With PET-OMat-S in UPET, 13 crystals of space group C2/m are calculated one at a time until a density within 0.3 g/cm³ of 8.1 g/cm³ is found.

For each candidate the mean atomic mass is known in advance. The table gives these values.

| candidate | mean atomic mass (u) |
|---|---|
| Na6ZnSn2 | 48.97 |
| Hf5SnN6 | 91.27 |
| HfNbAl6 | 54.16 |
| TaNb2C3 | 67.13 |
| CdHg2C3N6 | 52.81 |
| Fe5Ni2 | 56.66 |
| Ge6TeSe5 | 79.85 |
| VGaO4 | 30.78 |
| MoP2 | 52.63 |
| Al8Ge3C3 | 33.56 |
| Al5Co2Pt3 | 83.80 |
| Ta2MnSnO8 | 55.29 |
| Ni5Pd2 | 72.33 |

For crystals of space group C2/m, previous results show that the density is mostly higher where the mean atomic mass is higher. The next candidate is chosen with this in mind.

The first candidate is Ta2MnSnO8, and its density comes out at 6.1 g/cm³. Since the value lies below the target, TaNb2C3 is chosen for its higher mean atomic mass of 67.13 u. Its result is 9.8 g/cm³. Estimate (straight line through the last two results): mean atomic mass about 61.69 u. Nearest remaining: Fe5Ni2 (56.66 u). Result: 8.2 g/cm³. The result matches the target of 8.1 g/cm³, so this crystal is the one looked for, found after three runs.